Fermi velocity of Ru (hcp) as a function of biaxial strain in the (10-10) plane

The aim is to set the biaxial strain in the (10-10) plane so that Ru (hcp) reaches a Fermi velocity of 6.58 ×10⁵ m/s, to within 0.01 ×10⁵ m/s. Calculations with r2SCAN in VASP 6.6.1 are used for this. Bear in mind that the runs are limited to 0, +0.75, +1.5 and +2.25 %.

A first calculation at 0 % gives 6.68 ×10⁵ m/s.

The first setting was the outermost one available. Its value was too high. So the remaining choices all lie on one side. We try +0.75 % next and obtain 6.58 ×10⁵ m/s. That is close enough to 6.58 ×10⁵ m/s. The search stops after two runs.